### Searching films with (100) faces for a target surface energy

In this example we had 12 films with (100) faces and wanted to find one with a surface energy of 1.11 J/m², within 0.04 J/m². We calculated the surface energy with PET-MAD-S 1.6+D3(BJ) in UPET 0.3.1, one candidate at a time.

For each candidate, the mean nearest-neighbour distance was available from earlier calculations, and we gathered these values into the table below.

| candidate | crystal structure | film | mean nearest-neighbour distance (Å) |
|---|---|---|---|
| Cd2SeS(100) | Pmn2_1 | 6.4 Å | 2.5122 |
| GaCu2BSe4(100) | I-4 | 10.8 Å | 2.1611 |
| MgZn3Hg2O6(100) | C2 | 5.1 Å | 1.8987 |
| AlGa2Sb2As(100) | Imm2 | 4.3 Å | 2.5168 |
| Mg2CdO3(100) | C2/m | 13.2 Å | 2.1123 |
| In5SbAs4(100) | I-4m2 | 6.6 Å | 2.6492 |
| NbAlO4(100) | C2/m | 17.5 Å | 1.8560 |
| YSc4N5(100) | I4/m | 3.6 Å | 2.0956 |
| HfWO4(100) | P2_1 | 5.0 Å | 1.9624 |
| LaLuO3(100) | Pnma | 11.8 Å | 2.1939 |
| HfGeO4(100) | I-4m2 | 5.8 Å | 1.8496 |
| GeO2(100) | rutile | 4.4 Å | 1.8104 |

We used a trend seen in earlier results for films with (100) faces: those with a larger mean nearest-neighbour distance mostly had a lower surface energy. This guided which candidate we picked.

We started with HfWO4(100). Its surface energy was 1.43 J/m². Since the value was too high, the next candidate needed a larger mean nearest-neighbour distance. We took GaCu2BSe4(100) (2.1611 Å), which gave 1.09 J/m². Its result fell within the tolerance of the target, and we ended the search after two runs.